Sought: a crystal among 14 crystals that contain selenium whose band gap is 1.600 eV, within 0.060 eV. The band gap is obtained with PBEsol+U in VASP, for one candidate at a time. All calculations were performed on structures previously relaxed with PBEsol.

Known values of the mean atomic mass for the candidates are given in the following table.

| candidate | structure | mean atomic mass (u) |
|---|---|---|
| ZnAl2Se4 | spinel | 62.2 |
| ZnIn2Se4 | Ama2 | 87.3 |
| In4Cu4TeSe3S4 | P1 | 75.4 |
| ZnIn2Se4 | I-42m | 87.3 |
| ZnIn2Se4 | I-4 | 87.3 |
| ZnCd3SeS3 | R3m | 72.2 |
| MnZnSe2 | Cm | 69.6 |
| TaVSe5 | I4mm | 89.5 |
| MgZnCd2Se4 | I-4 | 78.8 |
| Zn2Hg2TeSe3 | Pm | 112.1 |
| Cd7Se2S5 | I-4m2 | 78.9 |
| Zr2HfTiSe8 | P-42m | 86.7 |
| Hg4Te2SeS | Amm2 | 146.1 |
| ZnIn2Se4 | Aem2 | 87.3 |

The choice was guided by earlier results for crystals that contain selenium, in which the band gap is mostly smaller where the mean atomic mass is higher. The calculation for the first candidate, MgZnCd2Se4, yields 1.231 eV. A crystal with a lower mean atomic mass is required, as the last value is too low. ZnAl2Se4, whose mean atomic mass is 62.2 u, yields 1.635 eV. The target of 1.600 eV is matched within the tolerance by this crystal, and the search was closed after two runs.